Calculations with PBE in GPAW search 13 crystals of space group Fd-3m that contain oxygen for a lattice parameter a of 8.1766 Å, within 0.1000 Å, one candidate at a time. The table below lists the mean atomic mass of each candidate, which is already known.

```
candidate,mean atomic mass (u)
MnO2,28.98
CsMo2O6,46.76
NiO2,30.23
Rh3O4,53.25
SiO2,20.03
Y2Ti2O7,35.05
Y2Zr2O7,42.93
Ca2Ta2O7,50.37
FeO2,29.28
Co3O4,34.40
Y2Hf2O7,58.80
Ta2Zn2O7,54.97
CsW2O6,66.29
```

The choice follows a trend from earlier results for crystals of space group Fd-3m that contain oxygen: those with a higher mean atomic mass mostly have a larger lattice parameter a. First in line is NiO2, with a calculated lattice parameter a of 7.9791 Å. The result falls short of the target. We turn to a crystal with a higher mean atomic mass, Co3O4 with 34.40 u, and obtain 8.1212 Å. This matches the target of 8.1766 Å, and the search stops after two runs.